Sought here is the strain along [1-100] under uniaxial stress at which WMoTe3S (P3m1) attains a volume per atom of 24.493 Å³, within 0.030 Å³, as calculated with rVV10 in the unnamed plane-wave code. For this search, the permitted settings are -2.4, -1.2, 0, +1.2 and +2.4 % and no others.

With the first setting, 0 %, the value is 24.344 Å³. It is known that stretching a crystal usually gives it more volume. As the current value is too low, the next setting is +1.2 %, and it gives 24.494 Å³. The target is reached at +1.2 %, with 24.494 Å³. Between the runs, interpolation gives about +1.19 % for exactly 24.493 Å³.